# Which value of the pressure brings YNbO4 (I-4m2) to the wanted mean nearest-neighbour distance

I wanted to find the pressure at which YNbO4 (I-4m2) has a mean nearest-neighbour distance of 1.984 Å (tolerance 0.002 Å), so I ran VASP with PBEsol at several settings. Any run I do has to be at one of 0, 4, 8 and 12 GPa, as no other settings are possible.

Starting at 0 GPa, I got a value of 2.007 Å.

The value so far was too high. Since pressure usually brings the atoms closer together, I knew which side to go to, and the next run at 8 GPa gave 1.984 Å.

This is close enough to 1.984 Å, and the search ended with that run.